Our question: at what biaxial strain in the (100) plane does the density of Ti2CN (Pmm2) reach 4.944 g/cm³, within 0.010 g/cm³? We answer it with GFN1-xTB calculations in tblite. Runs are possible at -1.2, 0, +1.2 and +2.4 %, and at no other setting.

Our starting point is +1.2 %. There the value is 4.851 g/cm³. So far the value is too low. Since stretching a crystal usually lowers its density, the search moves to -1.2 %. That run gives 5.050 g/cm³. Fit a straight line to the last two points. The target falls at roughly +0.1 %. So we run at 0 %, the nearest setting. We get 4.948 g/cm³. This is close enough to the target of 4.944 g/cm³. We stop here.